At which strain along [100] under uniaxial stress does the transverse strain of Sc3InN4 (P2_1/m) come to 0.355 %, within 0.040 %? The following runs with SevenNet-l3i5+D3(BJ) in SevenNet settle this. Only the settings -1.5, -0.75, +0.75 and +1.5 % can be used for runs.

Our first setting is +1.5 %. The result is -0.351 %. The current value is too low. Since a crystal that is stretched in one direction usually shrinks across it, the next setting has to lie on the side that corrects this, which is +0.75 %. It gives -0.178 %. From a straight line through the last two points, the target should lie near -1.56 %. The nearest setting we can use is -1.5 %, and it gives 0.373 %. The result is within the tolerance, which ends the search.